In this example we search 12 crystals that contain silver for an entropy at 298 K of 27 J/(K·mol of atoms), allowing 1 J/(K·mol of atoms), and we calculate the entropy at 298 K of one candidate at a time with PET-OMAD-S in UPET.

As a guide, the following table gives the known mean atomic mass of each candidate.

\begin{tabular}{lrr}
\hline
candidate & structure & mean atomic mass (u) \\
\hline
LiAg3Br4 & Pm-3m & 81.27 \\
Li2AlAg & F-43m & 37.18 \\
Mg4AgAu3Sb4 & P-43m & 106.92 \\
LaAgPb2 & P4/nmm & 165.29 \\
InAg3 & Cu3Au type & 109.61 \\
YAlAg2 & Heusler & 82.91 \\
MgZnAg2 & Heusler & 76.36 \\
AgBiS2 & R-3m & 95.24 \\
AgBr & rock salt & 93.89 \\
AgInTe2 & R-3m & 119.47 \\
Mg4Ag3Au & Im-3m & 77.22 \\
YAgSb2 & P4/nmm & 110.07 \\
\hline
\end{tabular}

Since earlier results for crystals that contain silver mostly pair a higher mean atomic mass with a higher entropy at 298 K, we can use the mean atomic mass to steer the search among these candidates. We start with AgBr, whose entropy at 298 K comes out as 53 J/(K·mol of atoms). Since the result is too high, Li2AlAg comes next. Its mean atomic mass of 37.18 u is lower. The calculation gives 27 J/(K·mol of atoms). The result lies close enough to the target of 27 J/(K·mol of atoms), and this crystal is therefore the one sought.